## Searching crystals of space group P4/nmm for a wanted volume per atom

The aim is to find, among 11 crystals of space group P4/nmm, a crystal whose volume per atom is 13.607 Å³ within 0.300 Å³. We calculate one candidate after another, using SevenNet-0 in SevenNet 0.13.0. The mean atomic mass of each candidate is already known and is listed below.

| candidate | mean atomic mass (u) |
|---|---|
| Zr2CN | 52.12 |
| BaSrHfTiO6 | 54.73 |
| YTiSi | 54.95 |
| BaCuOF | 58.97 |
| Sr2FeCuSO3 | 46.84 |
| SrAgSBr | 76.86 |
| EuPdPtAs2 | 120.66 |
| MnAlSi | 36.67 |
| YAgAs2 | 86.66 |
| TaWSi4 | 79.52 |
| LaCuSbO | 85.05 |

Earlier results for crystals of space group P4/nmm show that those with a higher mean atomic mass mostly have a larger volume per atom, and we use this to guide the choice.

YAgAs2 goes first, with a volume per atom of 20.799 Å³. To bring the result down, we choose Sr2FeCuSO3, whose mean atomic mass is lower at 46.84 u. The calculation gives 15.314 Å³. That is too high, so next comes a crystal with a lower mean atomic mass: MnAlSi, whose mean atomic mass is 36.67 u. It gives 13.895 Å³. With this result inside the tolerance, the search has found its crystal after three runs.